## Search over biaxial strain in the (0001) plane for a target mean nearest-neighbour distance in LiRh (WC type)

For LiRh (WC type), the biaxial strain in the (0001) plane is adjusted until the mean nearest-neighbour distance comes to 2.53 Å, within 0.01 Å. The mean nearest-neighbour distance is calculated with LDA in SIESTA 5.4.2. Runs are available only at -3, -2, -1 and 0 %.

At −2 %, the first run gives 2.56 Å.

The last result was too high. The next setting was chosen on the side indicated by a known effect. That effect is that stretching a crystal usually moves its atoms apart. With −3 %, the value is 2.53 Å. This value lies close enough to the target of 2.53 Å. The search is complete.